### Finding a target transverse speed of sound among crystals of space group Pmmm that contain platinum

The task: among 9 crystals of space group Pmmm that contain platinum, find one with a transverse speed of sound of 2.29 km/s, within 0.02 km/s. Each candidate is calculated in turn with EAM in LAMMPS. Known beforehand is the mean atomic mass of each candidate:

```
candidate    mean atomic mass (u)
Fe3Co3Pt2                      92
CoNiPt2                       127
FeNi2Pt                        92
Ti4Al7Pt                       48
Fe6Co5Pt                       69
Fe3Ni4Pt                       75
FeNiPt2                       126
Fe2NiPt                        91
Fe2CoNi2Pt3                   109
```

Among crystals of space group Pmmm that contain platinum, a higher mean atomic mass mostly goes with a lower transverse speed of sound. Earlier results show this. We use it to pick the next candidate. The search begins with FeNi2Pt. It gives 2.07 km/s. Too low. We move to a lower mean atomic mass and pick Fe6Co5Pt (69 u). The result is 2.72 km/s. A straight line through the last two results puts the target at a mean atomic mass of about 84 u. Of those left, Fe2NiPt comes nearest, at 91 u. It gives 1.82 km/s. Draw a straight line through the last two results. It reaches the target near a mean atomic mass of 80 u. The closest remaining candidate is Fe3Ni4Pt (75 u), which gives 2.28 km/s. The result matches 2.29 km/s within the tolerance. The search among the crystals stops here.